Screening crystals that contain magnesium by band gap

We look for a crystal with a band gap of 1.45 eV within 0.10 eV among 12 crystals that contain magnesium. Each candidate gets its own r2SCAN+rVV10 calculation in VASP 6.6.1. We take the crystal structures from an earlier relaxation with r2SCAN.

The candidates and their known mean atomic masses:

```
candidate           mean atomic mass (u)
MgGe2SnAs4 (Cm)                       73
MgCuSb (P6_3/mmc)                     70
MgPbS2 (Pmmn)                         74
MgHg3 (Cu3Au type)                   157
MgCd2C3N6 (C2/m)                      31
MgCdSn2O6 (R3)                        47
MgAg2Au (Heusler)                    109
MgZnSi2As4 (I-4)                      56
Ca5MgSe6 (Cm)                         58
MgHg4S5 (I-4)                         99
Y3Mg3Ag2Hg (Amm2)                     84
Mg3Sb2 (Pn-3m)                        63
```

To choose candidates, we use a trend from earlier results: among crystals that contain magnesium, a higher mean atomic mass mostly comes with a smaller band gap.

We start with MgHg4S5, which gives 0.52 eV.

Since the value is too low, we choose MgPbS2, with a lower mean atomic mass of 74 u, and obtain 1.42 eV.

With this the target 1.45 eV is reached, and this crystal is our answer. The search uses two runs.